Among 9 crystals of space group P3m1, a crystal with a maximum zone-centre phonon frequency without LO shift of 290 cm⁻¹ (tolerance 20 cm⁻¹) is sought. Each candidate is calculated separately with PBEsol in VASP 6.6.1.

For each candidate, the mean nearest-neighbour distance from earlier calculations is as follows.

```
candidate	mean nearest-neighbour distance (Å)
MnFeNi	2.37
Cd2PbTe3	2.86
CdPbTeSe	2.76
SrCd2SbP	2.81
Zn2CdTe3	2.66
Zn2BeSe2S	2.30
Al2CuPt	2.53
Zr2HfPb3O9	2.11
CsTiTlH6	1.97
```

Earlier results for crystals of space group P3m1 show that those with a larger mean nearest-neighbour distance mostly have a lower maximum zone-centre phonon frequency without LO shift. This guides the choice of candidates.

The search begins with CdPbTeSe, which gives 170 cm⁻¹.

The value is too low. Zn2CdTe3, with its smaller mean nearest-neighbour distance of 2.66 Å, is calculated next and yields 186 cm⁻¹.

Linear estimate: target at mean nearest-neighbour distance ≈ 2.01 Å. Nearest remaining candidate: CsTiTlH6, mean nearest-neighbour distance 1.97 Å. Result: 1574 cm⁻¹.

A straight line through the last two results puts the target at a mean nearest-neighbour distance of about 2.61 Å. Of the remaining candidates, Al2CuPt (2.53 Å) comes nearest. It gives 365 cm⁻¹.

Outcome: no match. Expected range of mean nearest-neighbour distance, derived from the results so far and the search rule: 2.53 Å to 2.66 Å. Untried candidates within this range: none. Closest computed value: 365 cm⁻¹, for Al2CuPt. Runs performed: four runs.